I wanted to find the pressure at which the lattice parameter c of NbO2 (rutile) reaches 2.8825 Å, within 0.0020 Å, using SevenNet-l3i5 calculations in SevenNet. My runs are restricted to a fixed set of settings, namely 0, 2, 4, 6 and 8 GPa.

I started at 0 GPa and obtained 2.9227 Å. The value so far is too high. Since pressure usually shortens the lattice parameters, I moved to 4 GPa, which gave 2.9026 Å.

From a straight line through the last two runs I expected the target near 8.0 GPa. The run at 8 GPa, the nearest setting, gave 2.8830 Å. The result lies within the tolerance of the target, so no further runs are needed.